In this section I try to find which of 14 crystals of two elements has a minimum direct gap of 1.679 eV to within 0.300 eV, calculating the minimum direct gap of one candidate after another with r2SCAN+D3(BJ) in VASP. From earlier calculations, the formation energy is available for every candidate, as shown in the following table.

| candidate | structure | formation energy (eV/atom) |
|---|---|---|
| AlSe | C2/m | -0.7542 |
| BeS | wurtzite | -1.2603 |
| MgTe | rock salt | -0.9980 |
| Al2O3 | R3m | -3.3042 |
| SnSe2 | CdI2 type | -0.4411 |
| Bi2O3 | Fd-3m | -1.3051 |
| SrSe | rock salt | -2.4090 |
| InTe | P-6m2 | -0.4496 |
| LiCl | CsCl type | -1.8330 |
| BiP5 | Cm | 0.1091 |
| Mg3Sb2 | P-3m1 | -0.4790 |
| CO2 | R-3c | -1.3528 |
| LiCl | rock salt | -2.1504 |
| InSe | P6_3/mmc | -0.6638 |

Previous results for crystals of two elements reveal a tendency for a higher formation energy to accompany a smaller minimum direct gap, and the candidates were chosen with this in mind. The first calculation was done for BeS, and the result is 5.660 eV. This is too high, so the next candidate should have a higher formation energy: BiP5, with a formation energy of 0.1091 eV/atom, which gives 0.604 eV. Drawing a straight line through the last two results, the target would be reached at a formation energy of about -0.1821 eV/atom, so the nearest remaining candidate, SnSe2 (-0.4411 eV/atom), was calculated next and gives 1.477 eV. That is within the tolerance, which identifies this crystal as the one being searched for.